Setting the volume per atom of ScCuTeO (Pmm2) by varying the biaxial strain in the (001) plane

The aim is a volume per atom of 17.708 Å³ for ScCuTeO (Pmm2), within 0.030 Å³. The biaxial strain in the (001) plane required is searched for with PBEsol in VASP. No settings other than 0, +1, +2 and +3 % were considered in the runs.

The first calculation, at +3 %, results in 18.247 Å³.

So far the value is too high. +2 % is tried next, since stretching a crystal usually gives it more volume. It gives 18.066 Å³.

Linear estimation from the last two results gives about 0.0 %. At 0 %, the nearest setting available, 17.697 Å³ is obtained.

This result lies within the tolerance, so no further runs are made.

The runs are summarised in the following table, in the order in which they were carried out.

| strain (%) | volume per atom (Å³) |
|---|---|
| 3 | 18.247 |
| 2 | 18.066 |
| 0 | 17.697 |